The question here is which of 11 crystals of space group Amm2 that contain oxygen has a Debye temperature of 559.3 K, within 10.0 K, with the Debye temperature calculated for one candidate at a time at the MACE-MPA-0 level in MACE. Listed below is the known mean atomic mass of each candidate crystal.

```
candidate,mean atomic mass (u)
ZrHfAl4O10,34
ZnCdSn4O10,51
ZnCdSi4O10,28
SrCaRu2O6,43
ZnCdGe4O10,39
MgZrHfO5,47
Ba3LaTaAl3O12,50
KScSn2O6,42
BaSiO3,43
ZrTiPb2O6,65
CaZn2CdO4,43
```

Earlier results for crystals of space group Amm2 that contain oxygen show that those with a higher mean atomic mass mostly have a lower Debye temperature, and this trend guided the choice of candidates.

The search starts with SrCaRu2O6, for which the calculation gives 490.9 K.

Because the last value is too low, ZrHfAl4O10 is chosen next for its lower mean atomic mass of 34 u, yielding 554.2 K.

This value matches the target of 559.3 K within the tolerance, so this crystal is the one sought.